# On the biaxial strain in the (10-10) plane required for a given Fermi velocity of LiMnS2 (R-3m)

This section seeks the biaxial strain in the (10-10) plane that brings the Fermi velocity of LiMnS2 (R-3m) to 3.179 ×10⁵ m/s within 0.010 ×10⁵ m/s, using a series of PBE calculations in GPAW. The set of settings at which calculations were possible is limited to -2.25, -1.5, -0.75 and 0 %.

At −0.75 %, the initial run yields 3.369 ×10⁵ m/s. Being too high, the first value calls for a second run, since the appropriate direction cannot be inferred from one result. At −2.25 %, the value is 3.173 ×10⁵ m/s. Since this agrees with the target of 3.179 ×10⁵ m/s to within the tolerance, the search concludes after two runs.